The question is which strain along [100] under uniaxial stress brings the density of Bi4AsBrO4 (C2/m) to 8.780 g/cm³, with a tolerance of 0.008 g/cm³. It is answered with PBE calculations in GPAW. The available settings are limited to -3, -2, -1 and 0 %.

Starting at 0 %, the result is 8.725 g/cm³. The next run uses -2 % and gives 8.828 g/cm³. It was chosen because the value so far is too low and stretching a crystal usually lowers its density. A linear estimate based on the last two runs gives roughly -1.1 %. The next run uses -1 %, nearest to that, and yields 8.777 g/cm³. This meets the target within the tolerance. The search ends after three runs.